For ScFeCl6 (single layer), the biaxial strain in its plane giving an ionisation energy of 8.78 eV, with a tolerance of 0.01 eV, was searched for. The calculations were carried out at the HSE06 level using Quantum ESPRESSO. The calculations were based on structures relaxed in advance with PBEsol. The accessible settings are restricted to -1, 0, +1 and +2 %, and no runs are possible at any other value.

The search was started at 0 %. The result was 8.72 eV. The first value lies below the target. To establish which way to proceed, a second run was carried out at −1 %. The result was 8.69 eV.

Drawing a straight line through the last two points yields about +2.0 % for the target. The next run was therefore performed at +2 %, giving 8.78 eV. The target is reached at +2 %, with 8.78 eV. The search was thus completed after three runs.

In the table below, each run described above is given in the order of execution.

| strain (%) | ionisation energy (eV) |
|---|---|
| 0 | 8.72 |
| −1 | 8.69 |
| 2 | 8.78 |